We look for the pressure at which the maximum atomic spin moment of Ti3VN4 (Pm-3m) reaches 1.566 μB, within 0.006 μB, using r2SCAN+SOC in VASP. Prior to these calculations, each structure was relaxed using r2SCAN. The available settings are 0, 2.5, 5 and 10 GPa, and runs are limited to these.

First, at 0 GPa: 1.610 μB. Since the opening run used a limiting setting and its value was too high, only one side is left to try. Running 2.5 GPa next gives 1.582 μB.

Drawing a straight line through the last two points puts the target near 3.9 GPa. We run the closest available setting, 5 GPa, and get 1.553 μB. Neither 2.5 GPa nor 5 GPa, which are neighbours among the available settings, gives a result within the tolerance, although 1.566 μB lies between the two. Of these, 5 GPa is closer, with 1.553 μB. A linear estimate places the target near 3.9 GPa.